I am searching 10 crystals that contain vanadium for a mean nearest-neighbour distance of 1.616 Å, within 0.005 Å, calculating one candidate at a time with PBEsol+U in SIESTA.

I list the known mean atomic mass of every candidate here:

```
candidate        mean atomic mass (u)
V2MoO8 (Cmm2)                    29.6
Ta3VO10 (Pm)                     53.8
TaVO5 (P2/m)                     44.6
TaVO5 (Pmn2_1)                   44.6
MgTaVO6 (Cm)                     39.1
TaVO5 (Pmm2)                     44.6
TaVO5 (I4mm)                     44.6
TaNb2VO10 (P1)                   41.3
V2CdP4O14 (P-1)                  26.8
Rb3VO8 (I-42m)                   36.3
```

I go by a trend among crystals that contain vanadium: a higher mean atomic mass usually comes with a larger mean nearest-neighbour distance.

1. For TaVO5 (Pmn2_1), the first candidate, the result is 1.796 Å.
2. Too high. I moved to V2CdP4O14, whose mean atomic mass is lower (26.8 u), and got 1.615 Å.

Good enough: this crystal meets the target, and it took two runs.